The goal is a density of 6.69 g/cm³ for Bi8Te3Se3 (C2/m), give or take 0.20 g/cm³. The question is what share of Bi replaced by Sb gets there. We use PBE calculations in VASP 6.6.1 to find out. Runs were possible at a fixed set of settings only. These were 0, 37.5, 50, 87.5 and 100 %.

At 100 %, the calculation gives 6.05 g/cm³. The first run sat at one end of the range of settings, and its value was too low. That leaves only settings on one side. The next run uses 50 %. It gives 7.06 g/cm³.

Since 50 % and 100 % fall on either side of the target, 87.5 % comes next. It yields 6.31 g/cm³. No setting hits the target. 50 % and 87.5 % sit next to each other, and their results bracket 6.69 g/cm³. Both miss by more than the tolerance allows. 50 % comes closest, at 7.06 g/cm³. Drawing a straight line between them puts the target near 68 %.